Finding the pressure that gives GaAs (zinc blende) a chosen mean nearest-neighbour distance

In this search, the setting that changes is the pressure, and the goal is a mean nearest-neighbour distance of 2.4518 Å for GaAs (zinc blende), within 0.0010 Å. All runs use r2SCAN in GPAW 26.7.0. It helps to keep in mind that the calculations cover just 0, 0.5, 1, 1.5 and 2 GPa, and nothing beyond these settings.

A first calculation at 0 GPa yields 2.4592 Å.
It is known that pressure usually brings the atoms closer together. Because the result obtained so far is too high, the next run uses 0.5 GPa, and it yields 2.4537 Å.
Still short of the target, we push on to 1.5 GPa. The run there yields 2.4434 Å.
With the target caught between 0.5 GPa and 1.5 GPa, a run at 1 GPa comes next. The result is 2.4485 Å.
The target of 2.4518 Å falls in the gap between two neighbouring settings, 0.5 GPa and 1 GPa. Both results stay outside the tolerance, so no setting qualifies. The best available is 0.5 GPa, giving 2.4537 Å, while a straight-line estimate between the two points to about 0.68 GPa.